**TaNbN2 (Pmm2): share of N replaced by C required for a given lattice parameter c**

Task: find the share of N replaced by C at which the lattice parameter c of TaNbN2 (Pmm2) reaches 5.144 Å, within 0.001 Å. Calculations use PET-MAD-S 1.6 in UPET 0.3.1. Only 0, 6.25, 12.5 and 25 % are available as settings for the runs.

Starting at 6.25 %, the result is 5.124 Å. Since the value is too low and one run does not show the trend, the next run is at 0 %. Result: 5.116 Å. The last two runs, joined by a straight line, point to roughly 21.9 %. Run at 25 %: 5.145 Å. That meets the target of 5.144 Å within the set tolerance, so no further runs are needed.